### Screening crystals that contain phosphorus by bulk modulus

Problem: which of 13 crystals that contain phosphorus has a bulk modulus of 57 GPa, within 2 GPa? The bulk modulus is calculated with PBEsol in the unnamed plane-wave code, one candidate at a time. The following table lists the volume per atom of each candidate, known from earlier calculations.

| candidate | structure | volume per atom (Å³) |
|---|---|---|
| Ga5AsP3N | R3m | 18.8 |
| ZnSnSbP | I2_12_12_1 | 26.4 |
| Al2In4AsP5 | Pmm2 | 24.0 |
| Ga4AsP3 | Amm2 | 20.7 |
| WP | WC type | 14.3 |
| AlInP2 | I-42d | 22.7 |
| In6Sb2As3P | P31m | 29.7 |
| AlGa3P2N2 | P3m1 | 15.5 |
| GaP | zinc blende | 20.1 |
| Al2In3P5 | Imm2 | 23.2 |
| AgBiPCl | Pmn2_1 | 23.2 |
| AlInP2 | P-4m2 | 22.7 |
| In8As4P3N | R3m | 25.3 |

Within crystals that contain phosphorus, earlier results show that candidates with a larger volume per atom mostly have a lower bulk modulus. The next candidate is chosen accordingly.

We start with In8As4P3N. The result is 64 GPa. Too high. Next is a crystal with a larger volume per atom, namely ZnSnSbP (26.4 Å³), which gives 58 GPa. This is the crystal that was looked for. The search took two runs.